# A target transverse speed of sound among crystals of three elements

Using UPET with PET-OMat-S, transverse speed of sound is calculated candidate by candidate to find which of 12 crystals of three elements reaches 4.9 km/s within 0.1 km/s. The table below lists the known mean atomic mass of every candidate.

\begin{tabular}{lr}
\hline
candidate & mean atomic mass (u) \\
\hline
WSi3O8 (C2/m) & 33.0 \\
Zr3NbC4 (Pm-3m) & 51.8 \\
FeCo2Sn (Heusler) & 73.1 \\
CrCdTe2 (R3m) & 104.9 \\
InNiAu2 (P4/mmm) & 141.9 \\
GeSn2Pb3 (P3m1) & 155.3 \\
TiTaSi2 (Immm) & 71.2 \\
Co3Ni2Pt3 (Pmm2) & 109.9 \\
TaNb4P5 (P-6m2) & 70.7 \\
Ta2NbB2 (P4/mbm) & 95.3 \\
In5SbAs4 (I-4m2) & 99.6 \\
CoPdGe2 (P2\_1) & 77.7 \\
\hline
\end{tabular}

Within crystals of three elements, previous results link a higher mean atomic mass mostly to a lower transverse speed of sound. The next candidate is chosen with this in mind. We begin with TaNb4P5, obtaining 4.0 km/s. Next is Zr3NbC4, whose mean atomic mass of 51.8 u is lower. Its result is 4.9 km/s. This identifies the crystal sought, which concludes the search.